Our task concerns HfTiN (Cmmm). We look for the thickness of a film with (100) faces at which its density of states near the Fermi level is 0.606 states/eV per atom, within 0.009 states/eV per atom. The calculations use PBEsol and run in Quantum ESPRESSO 7.5. Keep in mind that only a few settings are available. They are 3.5, 7, 10.4 and 13.9 Å.

We begin at 7 Å. The first run gives 0.706 states/eV per atom. The target is lower than this. With only one run, the direction is unknown. So we also calculate at 10.4 Å, which yields 0.662 states/eV per atom. We are getting closer. To reach the target, we go further, to 13.9 Å. This yields 0.601 states/eV per atom. We have hit the target within the tolerance. The search is over.